**Selecting among crystals of space group P4/m by their elastic constant C11**

Which of 12 crystals of space group P4/m has an elastic constant C11 of 250.1 GPa, within 20.0 GPa? The elastic constant C11 was calculated for one candidate at a time with PET-OMAD-S in UPET.

The table below gives, for each candidate, the volume per atom obtained in earlier calculations.

| candidate | volume per atom (Å³) |
|---|---|
| Y4GaPd4Bi | 21.205 |
| Y4InPd4Bi | 21.664 |
| Cs2SnPbI6 | 45.901 |
| Cs2GeSnI6 | 42.324 |
| SrTiB4C4 | 9.645 |
| SrZrB4C4 | 9.971 |
| Li2TaAsO6 | 10.321 |
| Li2TaPO6 | 9.489 |
| Y4Pd4SiBi | 20.988 |
| Li2WSnO6 | 11.251 |
| SrScB4C4 | 10.109 |
| SrHfB4C4 | 9.824 |

In earlier results for crystals of space group P4/m, crystals with a larger volume per atom have mostly shown a lower elastic constant C11. This observation is used to choose among the candidates.

1. The first candidate is Cs2SnPbI6, whose elastic constant C11 comes out as 20.8 GPa.
2. The value lies below the target. Y4InPd4Bi, whose volume per atom is smaller at 21.664 Å³, is therefore calculated next and gives 126.5 GPa.
3. To raise the result, a candidate with a smaller volume per atom is needed. Li2WSnO6, at 11.251 Å³, gives 215.1 GPa.
4. The next candidate is Li2TaPO6, selected for its smaller volume per atom of 9.489 Å³, since the previous value was too low. Its result is 333.8 GPa.
5. As the result exceeds the target, the search moves to a larger volume per atom. The next candidate, Li2TaAsO6 (10.321 Å³), yields 279.5 GPa.

No untried candidate has a volume per atom in the range from 10.321 Å³ to 11.251 Å³, which is where the results so far and the guiding rule place the wanted crystal. The search therefore stops here. The nearest value obtained was 279.5 GPa, for Li2TaAsO6.